Setting the volume per atom of Si3Ge3N8 (Cc) by varying the share of Ge replaced by Sn

The volume per atom of Si3Ge3N8 (Cc) depends on the share of Ge replaced by Sn. Runs with PBEsol in VASP are used to find where it comes to 11.428 Å³, within 0.100 Å³. Runs can only be done at 0, 33.3, 66.7, 83.3 and 100 %. Nothing in between is available.

We start at 33.3 % and obtain 12.059 Å³. Too high so far, and one run alone gives no direction. At 83.3 %, the second run yields 13.019 Å³. The linear estimate from the last two runs puts the target near 0 %. We run at 0 %, the closest setting, and obtain 11.466 Å³. This lies within the tolerance, and the search ends.